The goal is an ionisation energy of 5.2 eV, with a tolerance of 0.1 eV, among 9 films that contain yttrium. We work through them one by one with PBEsol calculations in VASP. So before starting, here is the band gap of each candidate, as found in earlier calculations.

```
candidate,crystal structure,film,band gap (eV)
YNbSN2(11-20),P-6m2,5.5 Å,1.1
Y2O3(0001),R-3c,14.9 Å,2.4
LuYO3(11-20),P6_3/mmc,3.6 Å,3.1
Y2Ni2BiSb(11-20),R3m,4.5 Å,0.3
YInTeSe(11-20),R3m,6.3 Å,1.1
Y2H2C(11-20),P-3m1,3.6 Å,0.8
LiYS2(11-20),R-3m,3.9 Å,3.0
Y2CoAgSb2(11-20),R3m,4.6 Å,0.2
Y2Si2O7(110),C2/m,16.1 Å,4.3
```

Earlier results for films that contain yttrium show that those with a larger band gap mostly have a higher ionisation energy. That gives us a way to choose the next candidate.

We start with Y2CoAgSb2(11-20), and its ionisation energy comes out at 3.5 eV.

The result is below the target, so we pick a crystal with a larger band gap, namely Y2O3(0001) at 2.4 eV, and get 3.5 eV.

We're under the target, so the next candidate should have a larger band gap. Y2Si2O7(110) has 4.3 eV, and it comes out at 6.4 eV.

A linear estimate from the last two results points to a band gap of roughly 3.5 eV. So we take LuYO3(11-20), whose band gap is 3.1 eV, and get 5.2 eV.

That is within the tolerance, so this crystal is the one we were looking for, found after four runs.